Search over strain along [010] under uniaxial stress for a chosen mean nearest-neighbour distance of Zr2TiTaSi4 (Pmm2)

The task is to find the strain along [010] under uniaxial stress at which the mean nearest-neighbour distance of Zr2TiTaSi4 (Pmm2) reaches 2.648 Å, within 0.001 Å. Each run is a PBE calculation in VASP. The workflow accepts 0, +0.8, +1.6 and +2.4 % as settings and no others.

The initial run is made at 0 % and gives 2.638 Å.

+1.6 % is chosen next because the value is too low and stretching a crystal usually moves its atoms apart. The calculation returns 2.648 Å.

That lies within the tolerance, which ends the search.